**Finding the biaxial strain in the (001) plane at which NbVO5 (Pm) has a given density**

We want the density of NbVO5 (Pm) to be 4.29 g/cm³, within 0.01 g/cm³. The question is which biaxial strain in the (001) plane gives this. Calculations with PET-OMat-S+D3(BJ) in UPET 0.3.1 answer it. The allowed settings are -0.8, 0, +0.8 and +1.6 %. We cannot run a calculation at any other setting.

We start at 0 %. The result is 4.23 g/cm³.

The value so far is too low. We know that stretching a crystal usually lowers its density. So the next setting is -0.8 %, on the side this points to. It gives 4.29 g/cm³. The target of 4.29 g/cm³ is reached within the tolerance. The search ends after two runs.